The search covers 12 crystals that contain aluminium, looking for a minimum direct gap of 4.943 eV with a tolerance of 0.200 eV. Each candidate is calculated separately with G0W0@PBE in VASP. All structures were first relaxed with LDA and then used for these calculations.

Each candidate comes with a known mean atomic mass, listed here.

| candidate | structure | mean atomic mass (u) |
|---|---|---|
| InAlN2 | P-6m2 | 42 |
| Sc2AlInN4 | P2/m | 36 |
| LaYAl2O6 | R32 | 38 |
| AlBN2 | P3m1 | 16 |
| YScAl2N4 | P2/m | 30 |
| Al3AsP2 | I-4m2 | 36 |
| AlIn2SbAs2 | Imm2 | 88 |
| AlInO3 | R32 | 38 |
| GaAl3N4 | P3m1 | 26 |
| ScAlCu2O4 | P-3m1 | 33 |
| Al2SbAs | P3m1 | 63 |
| YAl3O6 | R3 | 27 |

The choice is guided by earlier results for crystals that contain aluminium: in these, a higher mean atomic mass mostly comes with a smaller minimum direct gap.

Calculation starts with ScAlCu2O4, whose minimum direct gap comes out at 3.205 eV. This is too low, so a crystal with a lower mean atomic mass is next: AlBN2, with 16 u. It gives 6.934 eV. A linear estimate from the last two results places the target near a mean atomic mass of 25 u. The closest remaining candidate is GaAl3N4 (26 u), which yields 5.016 eV. This is the crystal sought, and the search ends.